# A wanted mean nearest-neighbour distance for V3Co (Pm-3n), reached by changing the biaxial strain in the (110) plane

This search looks for the biaxial strain in the (110) plane that gives V3Co (Pm-3n) a mean nearest-neighbour distance of 2.348 Å, within 0.002 Å. All runs use HSE06 in the unnamed plane-wave code. Calculations can be done for -2, -1, 0, +1 and +2 % and for no other settings.

First setting 0 %. The value comes out as 2.362 Å.

Current value: too high. Since stretching a crystal usually moves its atoms apart, the search moves toward -2 %. The run at -2 % gives 2.335 Å.

The last two points on a straight line give about -1.0 % for the target. The run goes to -1 %, the nearest option, and gives 2.348 Å.

The target was 2.348 Å. This result is within the tolerance. No further runs are needed.